## Which of the films with (001) faces meets a set ionisation energy

Among 11 films with (001) faces, we look for an ionisation energy of 5.8 eV within 0.1 eV. Candidates are run one after another with PBEsol in GPAW.

Below, each candidate is listed with its band gap from earlier calculations.

```
candidate,crystal structure,film,band gap (eV)
SrS(001),rock salt,9.0 Å,2.440
BaS2(001),Cmcm,6.0 Å,1.155
PtS2(001),Pnnm,3.7 Å,0.796
RbBSe3(001),P2_1/c,8.9 Å,1.632
BaH2(001),Pnma,7.8 Å,2.530
CsCl(001),rock salt,6.9 Å,4.731
CaZnF4(001),I4_1/a,5.5 Å,5.110
PtI2(001),P2_1/c,13.4 Å,0.599
RbSO2F(001),P2_1/m,6.8 Å,4.417
MgSe(001),rock salt,8.2 Å,1.858
NaClO4(001),Cmcm,14.2 Å,5.609
```

Among films with (001) faces, a larger band gap has mostly gone with a higher ionisation energy in earlier results, and the search uses this as a guide.

1. For SrS(001), the first candidate, the result is 4.6 eV.
2. With the result too low, we turn to CsCl(001), which has a larger band gap (4.731 eV). Result: 5.8 eV.

The search is therefore over: this crystal meets 5.8 eV.